Tuning the Debye temperature of AlInBiAs (R3m) by share of As replaced by P

Goal: find the share of As replaced by P at which AlInBiAs (R3m) has a Debye temperature of 227.4 K, within 0.8 K. We use PBE calculations in the unnamed code. The data set covers 0, 33.3, 66.7 and 100 % and no other settings.

The first run, at 66.7 %, gives 221.6 K.

The result is below the target. A second run at 33.3 % shows the direction. It gives 215.9 K.

The last step led away from the target. We turn back and run at 100 %. This gives 227.3 K.

This is close enough to 227.4 K. The search is complete.